The aim is a volume per atom of 27.3 Å³ for BiSb (R3m), within 0.3 Å³, and the setting to vary is the share of Sb replaced by As. Each run is a PBEsol calculation in VASP 6.6.1. My calculations are limited to the following settings: 0, 25, 50, 75 and 100 %.

I begin at 50 %, which gives 30.1 Å³. The result lies above the target, and a second run is needed to find the direction. At 100 % it comes out at 27.2 Å³. The result lies within the tolerance of the target, so I am done after two runs. Interpolating between the runs, I would expect exactly 27.3 Å³ at about 98.3 %.